A crystal with the wanted maximum zone-centre phonon frequency without LO shift among crystals of space group R3m

The task is to find, among 10 crystals of space group R3m, one whose maximum zone-centre phonon frequency without LO shift is 207.31 cm⁻¹, within 30.00 cm⁻¹. I calculate candidates one by one with PET-OMat-S in UPET 0.3.1.

Earlier calculations give the mean nearest-neighbour distance for each candidate, listed below.

| candidate | mean nearest-neighbour distance (Å) |
|---|---|
| Zr2W2C3 | 2.196 |
| ZrHfNi2Sn2 | 2.640 |
| Al2SbAs | 2.541 |
| Ni2AsI | 2.329 |
| Si4C | 2.091 |
| InBPN | 1.820 |
| HfVMoC2 | 2.133 |
| Hg6PbS7 | 2.611 |
| TiCrSiC | 2.159 |
| AlB4PN4 | 1.631 |

I let earlier results for crystals of space group R3m guide the choice. In those, the maximum zone-centre phonon frequency without LO shift is mostly lower where the mean nearest-neighbour distance is larger.

First comes Ni2AsI. Its maximum zone-centre phonon frequency without LO shift is 262.47 cm⁻¹. The value is too high. Next is Al2SbAs, with a larger mean nearest-neighbour distance of 2.541 Å, and it gives 348.88 cm⁻¹. Al2SbAs goes the wrong way, contrary to the rule of thumb. The mean nearest-neighbour distance alone does not decide the result. Since the result lies above the target, I pick ZrHfNi2Sn2, whose mean nearest-neighbour distance is larger at 2.640 Å. It gives 224.05 cm⁻¹. This lies within the tolerance, so the search ends with this crystal after three runs.